### Selection of crystals that contain indium by effective electron mass

Which of 10 crystals that contain indium has an effective electron mass of 0.141 mₑ, within a tolerance of 0.020 mₑ? To answer this, the effective electron mass is computed for each candidate in turn with PBEsol in GPAW. Earlier calculations provide the minimum direct gap of each candidate, as listed in the following table.

| candidate | structure | minimum direct gap (eV) |
|---|---|---|
| InBN2 | R3m | 0.84 |
| In2CdGeO6 | R3 | 1.18 |
| AlIn3Cu4O8 | C2/m | 0.73 |
| InAsS4 | I-4 | 2.05 |
| GaInTeS | Pmn2_1 | 0.99 |
| In4SeC2S | I-4 | 0.49 |
| InCdSbS4 | I-4 | 1.42 |
| LiInS2 | P3m1 | 0.59 |
| LiIn2CuSe4 | I-4 | 0.46 |
| Sc3InO6 | Cm | 3.66 |

For crystals that contain indium, the minimum direct gap and the effective electron mass have been found to rise together in most cases, which informs the selection of the next candidate. The first candidate is GaInTeS, and its effective electron mass comes out at 0.230 mₑ. Because this value is above the target, the next calculation concerns LiInS2, whose minimum direct gap is smaller, at 0.59 eV. It returns 0.172 mₑ. Since the value exceeds the target, the search turns to a crystal with a smaller minimum direct gap, namely In4SeC2S (0.49 eV). The result is 0.053 mₑ. Taken together with the guiding rule, the results place the minimum direct gap of the desired crystal between 0.49 eV and 0.59 eV, in keeping with the target of 0.141 mₑ. No candidate yet to be examined has a minimum direct gap in this range, and the search therefore concluded without a result. Of the crystals computed, LiInS2 came closest, with 0.172 mₑ.